Searching crystals that contain strontium for a target elastic constant C13

Which of these 11 crystals that contain strontium has an elastic constant C13 of 79.88 GPa, within 3.00 GPa? We find out by running PBEsol in VASP on one candidate at a time.

Earlier calculations tell us the formation energy of all the candidates. Let us write them down.

```
candidate  structure  formation energy (eV/atom)
SrTiO3        P4/mbm                     -3.2846
BaSrHf2O6     P4/mmm                     -3.4824
SrCa2S3        P-3m1                     -2.1904
SrAlS2F       P4/mmm                     -2.0946
SrCaPI        P4/mmm                     -1.2550
SrMnSeO6        P312                     -1.7500
Sr2HfSnO6     P4/mmm                     -2.8997
SrSbH            R3m                     -0.5573
Sr6SbPN2      P4/mmm                     -0.9235
Sr2HfPbO6     P4/mmm                     -2.5817
NaSrSb         P-62m                     -0.8405
```

Earlier results for crystals that contain strontium show that those with a higher formation energy mostly have a lower elastic constant C13. We use that to pick which candidate to try.

The first candidate is NaSrSb, which gives 18.93 GPa. Too low. We move to a lower formation energy and take Sr2HfSnO6, whose formation energy is -2.8997 eV/atom. It gives 81.82 GPa. That is the one we want, so we stop the search after two runs.